**Locating a required maximum atomic spin moment among crystals of space group Fmmm that contain iron**

Calculations with PBEsol in Quantum ESPRESSO are used to find which of 8 crystals of space group Fmmm that contain iron has a maximum atomic spin moment of 2.16 μB to within 0.03 μB, treating one candidate at a time.

For each candidate, the mean nearest-neighbour distance has already been calculated. The values are as follows.

| candidate | mean nearest-neighbour distance (Å) |
|---|---|
| Fe2Co | 2.42 |
| Fe4Co | 2.42 |
| FeCoB | 2.11 |
| MnFe2Co2 | 2.41 |
| V2FeCo5N2 | 1.99 |
| Fe3Co2 | 2.42 |
| CrFe2 | 2.41 |
| MnFe2 | 2.40 |

Earlier results for crystals of space group Fmmm that contain iron show that those with a larger mean nearest-neighbour distance mostly have a larger maximum atomic spin moment. This guides the choice of candidates.

The first candidate is Fe4Co, with a calculated maximum atomic spin moment of 2.46 μB. This is above the target, so a crystal with a smaller mean nearest-neighbour distance is taken next. The choice is MnFe2, whose mean nearest-neighbour distance is 2.40 Å, and it gives 2.15 μB. This satisfies the tolerance, so the crystal is the one sought. The search required two runs in total.